At what thickness of a film with (110) faces does InAs (zinc blende) reach an ionisation energy of 5.120 eV, to within 0.008 eV? Calculations with LDA in VASP answer this. Before these calculations, all structures had been relaxed using PBE. Any answer must be taken from the settings that can actually be run, which are 4.4, 6.5, 8.7 and 10.9 Å.

The first run, at 10.9 Å, gives 5.063 eV. The first setting tried sits at the edge of the range, and the result was too low. Only settings on one side are left to try. 6.5 Å comes next and yields 5.135 eV. Between 6.5 Å and 10.9 Å the result crosses the target, so we run at 8.7 Å, which sits between the two. This yields 5.115 eV. This meets the target of 5.120 eV within the tolerance, so no further runs are needed.